Which of 11 crystals of space group P3m1 has a Fermi velocity of 3.470 ×10⁵ m/s, within 0.100 ×10⁵ m/s, is determined by calculating the Fermi velocity for one candidate at a time with r2SCAN in the unnamed plane-wave code. Structural relaxation had been carried out separately, with PBEsol, prior to these calculations. Each candidate is listed below with its known mean atomic mass.

| candidate | mean atomic mass (u) |
|---|---|
| PtTeSe | 133.88 |
| CuAg2Ru | 95.09 |
| AlAuTe2 | 119.79 |
| GaCuO2 | 41.32 |
| ZrCrCN | 42.31 |
| CoCu2Ru | 71.77 |
| FeCoNi | 57.82 |
| SnTeSe | 108.43 |
| MnFeNi | 56.49 |
| LiNiSO | 28.42 |
| CrMoCN | 43.49 |

Among crystals of space group P3m1, a higher mean atomic mass has mostly gone with a higher Fermi velocity in earlier results. The choice of candidate is guided by this.

A value of 5.371 ×10⁵ m/s is calculated for the first candidate, PtTeSe.

A lower mean atomic mass is sought because the last value is too high. The candidate CuAg2Ru (95.09 u) is taken and gives 4.300 ×10⁵ m/s.

The last two results, joined by a straight line, point to a mean atomic mass of about 65.03 u. The candidate CoCu2Ru, with 71.77 u, lies closest and gives 4.279 ×10⁵ m/s.

As the last value lies above the target, MnFeNi, with a lower mean atomic mass of 56.49 u, follows. It yields 2.943 ×10⁵ m/s.

By linear estimate, the target corresponds to a mean atomic mass of about 62.52 u. The next candidate is therefore FeCoNi, whose mean atomic mass is 57.82 u. It gives 3.052 ×10⁵ m/s.

The search is closed without a match. A mean atomic mass between 57.82 u and 71.77 u is called for by the results and the search rule, but none of the untried candidates lies in that interval. The nearest value was found for FeCoNi (3.052 ×10⁵ m/s).